Among 8 films that contain sulfur, one with an electron affinity of 4.09 eV, within 0.05 eV, is wanted. The calculations are done with LDA in CP2K, candidate by candidate. For the structure relaxation, HSE06 was used, which is not the method behind the values shown here.

We start from the band gap of each candidate, which earlier calculations have already provided:

| candidate | crystal structure | film | band gap (eV) |
|---|---|---|---|
| Bi2SO2(100) | Pnnm | 7.6 Å | 1.488 |
| Zn3HgS4(11-20) | P3m1 | 5.8 Å | 2.011 |
| Mg2CdSeS2(010) | Cmc2_1 | 10.7 Å | 2.175 |
| Ag2SnSeS2(100) | Cmc2_1 | 18.3 Å | 0.514 |
| AlAgHg2S4(100) | I-42m | 11.5 Å | 1.103 |
| Zn2Cd3Te3S2(11-20) | R3m | 8.5 Å | 1.461 |
| Cd3Hg2SeS4(100) | I-4m2 | 6.3 Å | 0.977 |
| YS2(010) | C2/m | 8.5 Å | 1.672 |

We can narrow the search with a trend seen in earlier results for films that contain sulfur: those with a larger band gap mostly have a smaller electron affinity.

The search starts with Bi2SO2(100), which gives 3.77 eV. The value falls short of the target, so we go to a smaller band gap. For AlAgHg2S4(100) (band gap 1.103 eV), the result is 5.22 eV. Drawing a straight line through the previous two points, the target should be near a band gap of 1.403 eV. The nearest remaining candidate is Zn2Cd3Te3S2(11-20), at 1.461 eV, which gives 4.13 eV. Since this is close enough to 4.09 eV, we have found the crystal and stop here after three runs.